Target: a bulk modulus of 136.7 GPa ± 6.0 GPa, among 9 crystals of four elements. Each bulk modulus is calculated individually with MACE-MPA-0+D3(BJ) in MACE 0.3.16. The volume per atom of each candidate is known from earlier calculations:

| candidate | volume per atom (Å³) |
|---|---|
| BaTiAl2O6 (P4/mmm) | 10.4 |
| KLaSn2O6 (P4/mmm) | 13.6 |
| BeCdSeS (P3m1) | 21.0 |
| BaTi2PbO6 (Fm-3m) | 12.6 |
| ZnCd4HgS6 (Pm) | 24.3 |
| YAlGa2N4 (Cmm2) | 12.5 |
| LuYAl2O6 (P-3m1) | 11.5 |
| SiGeBi2Te6 (P31m) | 32.1 |
| Al2GaIn9Se12 (P31m) | 28.9 |

In earlier results for crystals of four elements, the bulk modulus is mostly lower where the volume per atom is larger. The search relies on this within these crystals.

1. Starting with Al2GaIn9Se12, we obtain a bulk modulus of 31.0 GPa.
2. The result is below the target. We move to a smaller volume per atom and try KLaSn2O6 (13.6 Å³), which gives 158.3 GPa.
3. The result is above the target. We move to a larger volume per atom and try BeCdSeS (21.0 Å³), which gives 66.4 GPa.

Status: no hit. The results collected so far and the search rule narrow the volume per atom of the wanted crystal to between 13.6 Å³ and 21.0 Å³. None of the candidates not yet run lies inside this window. The closest value was 158.3 GPa, for KLaSn2O6.